Using GPAW 26.7.0 with PBE+D3(BJ), we search for the biaxial strain in the (001) plane at which the volume per atom of BiSb3Te2Se4 (Pm) equals 28.690 Å³, allowing 0.070 Å³. Runs can be performed at -3, -1.5, 0, +1.5 and +3 %, but not at any intermediate setting.

We start at 0 %, which gives 28.357 Å³. The value we have is too low, and stretching a crystal usually gives it more volume. This places the next run at +3 %, which returns 29.070 Å³.

The last two runs suggest, on a straight line, a setting of about +1.4 %. We use +1.5 % and get 28.722 Å³. This is within the tolerance, so the search ends here after three runs.